The task is to find, among 13 crystals of four elements, a crystal whose band gap is 2.789 eV to within 0.100 eV. Each candidate is calculated in turn with revPBE+D3(BJ), using VASP 6.6.1. Before these calculations, all structures were relaxed with a different method, PBEsol.

We can use the mean atomic mass, which is already known for all candidates, and which the table below lists.

```
candidate           mean atomic mass (u)
Si2SnCO8 (P3m1)                     26.2
AlGa2InO6 (R3)                      37.7
CaCdS2O8 (Amm2)                     28.7
AlGa2As2N (Pm)                      55.0
Cs6BrCl3O (R-3c)                    90.9
Li2MgGeO4 (C2/m)                    21.9
Cs6Br3ClO (R-3c)                    99.0
Zn5TeSeS3 (C222)                    63.0
Li2AlAuAs2 (R3m)                    64.6
Al2Ga4As5N (Pm)                     60.1
Cs12Br5Cl3O2 (R32)                  96.9
AlGa2InS6 (R3)                      47.4
Na2MgGeO4 (C2/m)                    25.9
```

Among crystals of four elements, earlier results show that the band gap is mostly smaller when the mean atomic mass is higher, which gives us a sensible order in which to test the candidates.

1. The calculation for Al2Ga4As5N, our first candidate, yields 0.000 eV.
2. Since we are below the target, the next candidate should have a lower mean atomic mass. We choose Li2MgGeO4, whose mean atomic mass is 21.9 u, and get 3.648 eV.
3. A straight line through the last two results puts the target at a mean atomic mass of about 30.9 u. Nearest remaining: CaCdS2O8 (28.7 u), which gives 3.722 eV.
4. Against our expectation, the result for CaCdS2O8 moved away from the target, a reminder that the mean atomic mass is only a rough guide. The search continues. Since we are above the target, the next candidate should have a higher mean atomic mass. We choose AlGa2InS6, whose mean atomic mass is 47.4 u, and get 1.127 eV.
5. A straight line through the last two results puts the target at a mean atomic mass of about 35.4 u. Of the candidates left, AlGa2InO6 is closest, at 37.7 u. It gives 2.787 eV.

This matches the target of 2.789 eV, so the search stops after five runs.